### Determination of the biaxial strain in the (001) plane yielding a specified density for LuCu5 (F-43m)

Calculations with PBEsol in GPAW 26.7.0 were used to find the biaxial strain in the (001) plane at which LuCu5 (F-43m) attains a density of 9.839 g/cm³, within 0.020 g/cm³. Calculations can be performed only at the following settings: -2, -1, 0, +1 and +2 %.

At +1 %, the first calculation yielded 9.920 g/cm³.

Because stretching a crystal usually lowers its density, a value that is too high indicates on which side the next setting should lie. Accordingly, +2 % was tried, with a result of 9.838 g/cm³.

With this, the target was reached to within the tolerance after two runs in total.

Interpolation between the runs places exactly 9.839 g/cm³ at about +1.99 %.